## Which of the crystals that contain magnesium has the wanted minimum direct gap

Out of 9 crystals that contain magnesium, I wanted one whose minimum direct gap came to 4.2 eV within 0.2 eV. I ran r2SCAN calculations in GPAW, one candidate after another.

I started from the volume per atom values that earlier calculations had produced for the candidates:

| candidate | structure | volume per atom (Å³) |
|---|---|---|
| MgTiO3 | R-3 | 10.278 |
| CsKMgTe2 | P-4m2 | 41.880 |
| MgSnB2O6 | R-3 | 9.570 |
| MgGeN2 | P3m1 | 11.958 |
| SrMgTe2 | P4/mmm | 32.805 |
| MgSiO3 | R-3 | 8.831 |
| Mg4Se3S | P-43m | 25.356 |
| MgHg3Te4 | P-43m | 35.099 |
| Mg4Cl5F3 | P-43m | 17.025 |

For crystals that contain magnesium, a larger volume per atom had mostly gone with a smaller minimum direct gap in earlier results. I chose candidates with that in mind. First I calculated SrMgTe2. Its minimum direct gap was 1.0 eV. The result was below the target, so the next candidate needed a smaller volume per atom. I chose Mg4Cl5F3 (17.025 Å³), which gave 4.3 eV. That was within the tolerance of the target, so this crystal was the one I was looking for.